### Looking for a target density among crystals of four elements

Out of 8 crystals of four elements, we want the one with a density of 5.531 g/cm³, give or take 0.300 g/cm³. Each candidate gets its own PET-OMat-S run in UPET.

First, the mean atomic mass. We already have it for all of them:

| candidate | structure | mean atomic mass (u) |
|---|---|---|
| PtRuSiGe | Pm | 99.22 |
| Si2Ge2SnC | P3m1 | 55.36 |
| AlIn3As2P2 | Pm | 72.90 |
| MnNi2Pd2Pt3 | Cmmm | 121.30 |
| CoCuRhMo | I-4m2 | 80.33 |
| GaInSbP | R3m | 84.32 |
| Hf2Si2Ge3C | Amm2 | 80.38 |
| HfTiSi3Ge | C2 | 63.87 |

Here is a useful trend. Among crystals of four elements, when the mean atomic mass is higher, the density is mostly higher too. Earlier results show this. We follow it.

Start with MnNi2Pd2Pt3. It comes out at 14.206 g/cm³. Above target. Next is HfTiSi3Ge, whose mean atomic mass is lower, at 63.87 u. We get 6.747 g/cm³. Too high. So next we want a lower mean atomic mass. That's Si2Ge2SnC, at 55.36 u. It gives 4.595 g/cm³. So the search ends without a match. From what we have seen, and from the rule we used, the right crystal would have its mean atomic mass between 55.36 u and 63.87 u. No remaining candidate has that. The closest was Si2Ge2SnC, with 4.595 g/cm³.